Adjusting the lattice parameter b of C11F7 (C2/m) by pressure

Calculations with optPBE-vdW in VASP 6.6.1 are carried out at several settings of pressure in order to determine where the lattice parameter b of C11F7 (C2/m) reaches 7.39 Å, within 0.02 Å. The set of admissible settings is restricted to 0, 2, 4 and 8 GPa.

The first run, at 0 GPa, gives 7.65 Å.
The present value is too high. As pressure usually shortens the lattice parameters, the appropriate next setting is 2 GPa. The calculation at this setting gives 7.48 Å.
The last step went in the right direction but not far enough, so the next run is made further on, at 8 GPa. It gives 7.27 Å.
From the last two points, a linear estimate puts the target at roughly 4.6 GPa. Using 4 GPa, the nearest available setting, the calculation gives 7.39 Å.
This result is within the tolerance, and the search ends after four runs.

The following table records every run described above, in the order of execution.

| pressure (GPa) | b (Å) |
|---|---|
| 0 | 7.65 |
| 2 | 7.48 |
| 8 | 7.27 |
| 4 | 7.39 |